## Finding the biaxial strain in the (0001) plane that gives GaN (wurtzite) the wanted mean nearest-neighbour distance

I want to find the biaxial strain in the (0001) plane at which GaN (wurtzite) has a mean nearest-neighbour distance of 1.9328 Å, to within 0.0020 Å. The runs use PBEsol in VASP. For reference, the settings that can be run are -3, -2, -1 and 0 %. Values in between cannot be computed directly.

At 0 % the result is 1.9450 Å. So far the result is too high. It is known that stretching a crystal usually moves its atoms apart. That points to -1 % as the next setting, and it gives 1.9332 Å. With this result inside the tolerance, the search is complete after two runs.